Using PBE+D3(BJ) in the unnamed plane-wave code, I searched for the biaxial strain in the (100) plane at which the calculated volume per atom of WMo3Se3S5 (Cm) equals 17.777 Å³ to within 0.040 Å³. Calculations can be carried out only at the following settings: -1.5, -0.75, 0, +0.75 and +1.5 %.

My first run used 0 % and gave a value of 18.216 Å³. Given that stretching a crystal usually gives it more volume, and that the value so far was too high, the appropriate next setting was -0.75 %. At this setting I found 17.994 Å³. A linear estimate from the last two runs places the target near -1.48 %. I therefore ran at -1.5 %, the closest setting available, and obtained 17.772 Å³. This is close enough to 17.777 Å³ to fall within the tolerance, so no further runs were needed.

All runs described above are collected below in the order in which they were made.

```
strain (%)  volume per atom (Å³)
0                         18.216
-0.75                     17.994
-1.5                      17.772
```